The density of LuTaSi2O8 (I-4) was to be brought to 7.410 g/cm³, within 0.010 g/cm³, by choosing the biaxial strain in the (001) plane. Each run used MACE-MPA-0+D3(BJ) in MACE. Runs were possible only at -1.2, 0, +1.2 and +2.4 %.

The first run, at 0 %, gave 7.608 g/cm³.

The value so far was too high. Since stretching a crystal usually lowers its density, the next run used +2.4 %, which gave 7.417 g/cm³. This was within the tolerance, and the search for 7.410 g/cm³ ended after two runs.